At what pressure does the minimum direct gap of Na2MgC2O6 (R-3) reach 4.677 eV, to within 0.010 eV? We answer this with calculations using PBE in VASP 6.6.1. The runs are restricted to 0, 2.5, 5 and 7.5 GPa, and no other settings can be used.

Starting at 0 GPa, we obtain 4.523 eV. At the extreme setting the value is too low. With no setting further out to try, the search has to continue on the opposite side, and 2.5 GPa is the next candidate. Its result is 4.608 eV.

From a straight line through the two most recent points, the target lies near 4.5 GPa. At 5 GPa, the nearest available setting, the result is 4.680 eV. This is within the tolerance, so the search stops here.